The aim is to find the pressure at which Fe2PdPt (Cmmm) has a volume per atom of 12.687 Å³, within 0.030 Å³. Each run is a PET-OMat-S calculation in UPET. Only 0, 2, 4, 6 and 8 GPa are possible as settings for the runs.

The first run, at 0 GPa, gives 13.889 Å³. The current result is too high, and pressure lowers the volume per atom. The search therefore continues with 4 GPa, which gives 12.754 Å³. The last step went the right way but not far enough. The next run, further on at 6 GPa, gives 12.672 Å³. This result is close enough to the target, so no further run is needed.